# Finding the biaxial strain in the (001) plane that gives Sr2HfTiO6 (Amm2) the volume per atom we want

We run SevenNet with SevenNet-0 on Sr2HfTiO6 (Amm2) and change the biaxial strain in the (001) plane until the volume per atom lands on 13.29 Å³, within 0.03 Å³. We can only run calculations at -3, -2, -1 and 0 %, so those are the settings we have to work with.

We begin with 0 %, which gives 13.45 Å³. Right now we are too high. Here the physics helps: stretching a crystal usually gives it more volume. That points us to -1 %, which gives 13.29 Å³. We are within the tolerance now, so we can stop. In total it takes two runs.